### On the strain along [010] under uniaxial stress required for a prescribed transverse strain of CoNi5Ir2Si8 (Pm)

Using MACE 0.3.16 at the MACE-MPA-0 level, we search for the strain along [010] under uniaxial stress at which the transverse strain of CoNi5Ir2Si8 (Pm) equals 0.729 % within 0.080 %. In the present work, only the settings -2, -1, +1 and +2 % were accessible to calculation.

At -1 %, the first result is 0.386 %.

The value obtained so far is too low. Since a crystal that is stretched in one direction usually shrinks across it, the next run used -2 %, which gave 0.779 %.

The value thus meets the target of 0.729 % within the stated tolerance, and the search ends here after two runs.